We want the biaxial strain in the (0001) plane at which La2ZnNiS6 (R-3) has a mean nearest-neighbour distance of 2.487 Å, give or take 0.002 Å. The runs below use PBE in SIESTA. Only the following settings are available for the runs: 0, +1, +2 and +3 %.

The run at 0 % is the starting point, and it yields 2.447 Å. The value so far is too low. Since stretching a crystal usually moves its atoms apart, the next setting to try is +1 %, and that gives 2.460 Å. The linear estimate through the last two runs is about +3.1 %. Running the nearest setting, +3 %, gives 2.487 Å. That meets the target within the tolerance, and the search ends here.